## The density of crystals of three elements and the search for a target value

The aim was to find, among 13 crystals of three elements, a crystal with a density of 8.91 g/cm³ within 0.20 g/cm³. Calculations used PBE in VASP 6.6.1, one candidate after another.

The known mean atomic mass of every candidate is listed below.

\begin{tabular}{lrr}
\hline
candidate & structure & mean atomic mass (u) \\
\hline
CoPtB2 & P2\_1/m & 69 \\
ZnGeO3 & Cm & 37 \\
ZnSnO2 & P-6m2 & 54 \\
AlFeCo2 & P4/mmm & 50 \\
CoNi2Pd & F-43m & 71 \\
CuWS4 & P-1 & 63 \\
ZrNb5N6 & P-3m1 & 53 \\
TaVC2 & P-6 & 64 \\
NbV3O8 & P2/m & 31 \\
Ti6PdPt & P4/mmm & 74 \\
GaIn3Pt2 & P-4m2 & 134 \\
InFeCo2 & Heusler & 72 \\
YZn4Al8 & I4/mmm & 44 \\
\hline
\end{tabular}

Among crystals of three elements, a higher mean atomic mass mostly goes with a higher density, according to earlier results. This trend guided the search.

1. The first candidate is YZn4Al8. Its density is 4.22 g/cm³.
2. To raise the result, we chose InFeCo2, whose mean atomic mass is higher (72 u). This gives 8.98 g/cm³.

The result lies within the tolerance. This crystal is the one sought for a target of 8.91 g/cm³, found after two runs.